### Which biaxial strain in the (001) plane gives NbReSi4 (C2/m) the wanted mean nearest-neighbour distance

We searched for the biaxial strain in the (001) plane that gave NbReSi4 (C2/m) a mean nearest-neighbour distance of 2.644 Å, within 0.001 Å. The calculations used PBE in VASP. The available settings were 0, +0.8, +1.6 and +2.4 %. No others could be used.

A first run at 0 % came out at 2.633 Å. The current value was too low. The next step followed from the fact that stretching a crystal usually moves its atoms apart. We chose +1.6 %. It gave 2.645 Å. The result was close enough to the target of 2.644 Å. The search ended after two runs.